The search covers 8 crystals that contain silicon. Minimum direct gap is calculated successively with HSE06 in VASP until a value within 0.10 eV of 6.23 eV is found. Before the property calculations, each structure was relaxed with r2SCAN.

Each candidate is listed with its known mean atomic mass.

```
candidate          mean atomic mass (u)
SiGe (R-3m)                          50
Ge2SiN4 (Cc)                         33
Zn2Si2SbAsP2 (P1)                    56
ZrSi2O6 (Immm)                       27
SiSn (Pnnm)                          73
TiSi3O8 (Cmmm)                       22
TiSi3O8 (P3)                         22
Si2GeSnO8 (Immm)                     31
```

Earlier results for crystals that contain silicon show that those with a higher mean atomic mass mostly have a smaller minimum direct gap. This guides the choice of candidates.

Candidate 1: Si2GeSnO8, result 4.53 eV. The value is too low. TiSi3O8 (P3), whose mean atomic mass is lower at 22 u, is calculated next and gives 6.22 eV. This crystal is the one that was looked for.